### A search among crystals of space group I4/mmm for a chosen density

Which of 11 crystals of space group I4/mmm has a density of 14.70 g/cm³, within 0.40 g/cm³? We calculate the density with r2SCAN+rVV10 in VASP, one candidate at a time.

The following table lists the candidates together with their known mean atomic mass.

| candidate | mean atomic mass (u) |
|---|---|
| CdCu2 | 79.83 |
| Ni2IrSi6 | 53.12 |
| HfAl3 | 64.86 |
| Hf2Au | 184.65 |
| ZrAl3 | 43.04 |
| SrRh2Ge2 | 87.74 |
| BaO2 | 56.44 |
| MgGa2O4 | 32.54 |
| ZrAu2 | 161.72 |
| TaW2 | 182.88 |
| La2MgO4 | 52.30 |

Earlier results for crystals of space group I4/mmm show that those with a higher mean atomic mass mostly have a higher density, and we use this to guide the choice. First, ZrAl3 is calculated, with a result of 4.17 g/cm³. Because the last result is too low, the next choice is ZrAu2, a crystal with a higher mean atomic mass (161.72 u). It gives 14.46 g/cm³. With this result inside the tolerance, the search stops here, after two runs.